Which biaxial strain in the (010) plane gives TaNbAsP (Imm2) a volume per atom of 16.81 Å³, within 0.03 Å³? We address this with LAK calculations in VASP. Calculations are available only at -3.6, -2.4, -1.2 and 0 %.

At −3.6 %, the first calculation yields 16.36 Å³.

The current result is too low. It is known that stretching a crystal usually gives it more volume. This points to −1.2 %, which yields 16.82 Å³.

This is within the tolerance, so no further run is needed.

Interpolating the runs, we estimate that −1.25 % would give exactly 16.81 Å³.